We ask at which shear strain between [11-20] and [1-100] the band gap of YScInN3 (P3m1) reaches 2.81 eV within 0.01 eV, and answer this with PBE0 calculations in VASP. All crystal structures are relaxed beforehand with PBE. We compute this quantity only at 0, +1.5, +3 and +4.5 %.

Starting at +3 %, we obtain a value of 2.87 eV.

A second run at +4.5 % gives 2.81 eV. It is needed because the first value is too high and one run does not show which way to move.

This run satisfies the tolerance and completes the search.